### Finding the share of Nb replaced by Ti that gives ZrNb3B8 (P6/mmm) the wanted formation energy

Problem: at which share of Nb replaced by Ti does the formation energy of ZrNb3B8 (P6/mmm) reach -1.0927 eV/atom, to within 0.0100 eV/atom? We answer this with PBEsol calculations in the unnamed code. Keep in mind that calculations are available only at 0, 33.3, 66.7 and 100 %, so the answer has to be one of these settings.

A first run at 0 % gives -0.8609 eV/atom. Result of the first run, at an extreme setting: too high. Settings on one side are therefore excluded, and 66.7 % is run next. It gives -1.0209 eV/atom. Drawing a straight line through the last two results, we expect the target at about 97 %. The nearest setting we can use is 100 %, and it gives -1.0857 eV/atom. That is close enough to the target of -1.0927 eV/atom, and the search ends after three runs.

For reference, here are all the runs in the order they were carried out.

| share replaced (%) | formation energy (eV/atom) |
|---|---|
| 0 | -0.8609 |
| 66.7 | -1.0209 |
| 100 | -1.0857 |